# Adjusting strain along [11-20] under uniaxial stress to reach a target volume per atom for TiVN2 (R-3m)

At which strain along [11-20] under uniaxial stress does the volume per atom of TiVN2 (R-3m) reach 9.189 Å³, within 0.010 Å³? I answer this with r2SCAN calculations in VASP 6.6.1. The available settings are -2.4, -1.2, 0, +1.2 and +2.4 %. I cannot run the calculation at any other value.

At -1.2 %, the first calculation yields 9.022 Å³. So far the result has been too low. Stretching a crystal usually gives it more volume, which is why I chose 0 % for the next run. The result was 9.077 Å³. From the last two runs, a linear estimate gives roughly +2.4 %. I use +2.4 %, as close as the settings allow, and get 9.182 Å³. The search is complete after three runs, as the result falls within the tolerance.